### Which of the crystals of three elements reaches the wanted transverse speed of sound

Out of 11 crystals of three elements, one with a transverse speed of sound of 4.31 km/s is sought, within 0.10 km/s. Each candidate is calculated in turn with PET-OMat-S in UPET 0.3.1.

The mean atomic mass is already known for every candidate:

| candidate | mean atomic mass (u) |
|---|---|
| Al5Co2Ru3 (C2/m) | 55.6 |
| TaNbN (P3m1) | 96.0 |
| SiGe5C4 (Cm) | 43.9 |
| YAlN2 (P-3m1) | 36.0 |
| LaCo2Si (R-3m) | 71.2 |
| GdHf2Ge2 (I4/mmm) | 131.9 |
| ZrFe6Ge4 (R-3m) | 65.2 |
| CoCu2Pt (P4mm) | 95.3 |
| K5Cd2As3 (I4/mmm) | 64.5 |
| GeSnS2 (P4/mmm) | 63.9 |
| YPt4B (P6/mmm) | 146.7 |

Among crystals of three elements, a higher mean atomic mass mostly goes with a lower transverse speed of sound, according to earlier results. The search uses this as a guide.

The first candidate is Al5Co2Ru3. Its transverse speed of sound comes out as 3.85 km/s.

That is too low, so the next candidate has a lower mean atomic mass: YAlN2, with 36.0 u. It gives 4.32 km/s.

The result meets the target value 4.31 km/s. This crystal is the one sought, found after two runs.